# Worked example: which share of Te replaced by As yields the wanted lattice parameter a for K4SnTe4 (P-43m)

The task is to find the share of Te replaced by As that brings the lattice parameter a of K4SnTe4 (P-43m) to 7.0619 Å, within 0.0040 Å. Each run is a calculation with PBEsol in VASP. Runs are possible only at the settings 0, 6.25, 12.5 and 25 %.

Start with a run at 0 %. This gives 7.1377 Å. The first setting lies at the end of the range. Its value is too high. So the search continues on the one side that is left, with 12.5 %. This gives 7.1036 Å.

The linear estimate is 27.8 %. Of the available settings, 25 % is nearest. It yields 7.0620 Å. This is within the tolerance. The search ends here.